Goal: find the strain along [001] under uniaxial stress at which the maximum zone-centre phonon frequency without LO shift of Si7Ge (Pm) reaches 514 cm⁻¹, within 1 cm⁻¹. Calculated with r2SCAN in VASP. The available settings are -2.4, -1.2, 0, +1.2 and +2.4 %. Nothing in between can be run.

Initial setting +1.2 %. Got 504 cm⁻¹. Too low. One run does not show which way to go. Second run at -1.2 %: 512 cm⁻¹.

Good direction. Not enough. Tried -2.4 %: 518 cm⁻¹. There is no setting that works. -2.4 % gives a result on one side of 514 cm⁻¹, -1.2 % on the other. Both are outside the tolerance. We keep -1.2 %, with 512 cm⁻¹, as the closest. Between the two, a straight line reaches the target at about -1.6 %.